Setting the lattice parameter c of SrTi2PbO6 (P4mm) by pressure

This memo records a search for the pressure at which SrTi2PbO6 (P4mm) has a lattice parameter c of 3.9330 Å, within 0.0100 Å, using PBE in VASP 6.6.1. The set of permitted settings is 0, 2.5, 5 and 7.5 GPa. Runs outside this set are not possible.

At 0 GPa, the first result is 4.1959 Å.

Status: too high. Because pressure usually shortens the lattice parameters, the search moves to 2.5 GPa, which yields 4.0400 Å.

From a straight line through the two latest results, the target falls at roughly 4.2 GPa. The closest available setting is 5 GPa. It yields 3.9786 Å.

A straight line through the last two runs reaches the target at about 6.9 GPa. The nearest available setting is 7.5 GPa, which gives 3.9369 Å.

This is within tolerance of the target, and the search ends.